The question is which biaxial strain in the (0001) plane brings the volume per atom of MgO (R-3m) to 9.653 Å³, within 0.010 Å³. Each run uses PBEsol in VASP. The search is limited to runs at 0, +0.5, +1 and +1.5 %.

Starting at 0 % gives 9.405 Å³. The value so far is too low. Since stretching a crystal usually gives it more volume, the next run uses +1 %, which gives 9.569 Å³. On a straight line through the last two points, the target lies at about +1.51 %. A run at the nearest setting, +1.5 %, gives 9.651 Å³. This is within tolerance. Result: 9.651 Å³ at +1.5 %, after three runs.